The aim is to find the biaxial strain in the (0001) plane at which the density of InGaZnO4 (R3m) reaches 6.52 g/cm³, within 0.01 g/cm³. Calculations with PBEsol in the unnamed code are used to answer this. Calculations are available only at the settings -2, -1, 0, +1 and +2 %.

The search begins at +1 %, where the result is 6.32 g/cm³. It is established that stretching a crystal usually lowers its density. Since the value so far is too low, the search moved to −1 %, where the calculation gave 6.45 g/cm³. A linear estimate from the last two results places the target near −2.1 %. The closest setting that can be used is −2 %, and it yields 6.52 g/cm³. This meets the target of 6.52 g/cm³ within the tolerance, and the search concludes after three runs.